## Adjustment of biaxial strain in the (100) plane to reach a specified mean nearest-neighbour distance for Si2GeSn3N8 (Pm)

The biaxial strain in the (100) plane required for the mean nearest-neighbour distance of Si2GeSn3N8 (Pm) to reach 1.847 Å, within a tolerance of 0.001 Å, is located by a series of MACE-MPA-0 runs in MACE 0.3.16. Calculations were restricted to -1, 0, +1 and +2 %.

The search is started at 0 %, where 1.851 Å is obtained. -1 % was tried next, because the value so far was too high and stretching a crystal usually moves its atoms apart. It gave 1.847 Å. The target of 1.847 Å is thus met within the tolerance, and no further runs were required.